I wanted to know at which pressure the change in volume per atom of CO2 (P3_221) reaches −2.431 %, within 0.200 %. I answered this with calculations using PBEsol in VASP 6.6.1. Calculations are possible at 2.5, 5, 7.5 and 10 GPa only, and at no other setting.

My first run was at 2.5 GPa, and the result is −1.264 %. The first run was at an extreme setting and gave a value that was too high. Only settings on one side of it remain, so I continued with 5 GPa, which gives −2.453 %. That result lies close enough to the target of −2.431 %, and the search stops after two runs. Interpolated between the runs, the value of exactly −2.431 % lies at about 4.95 GPa.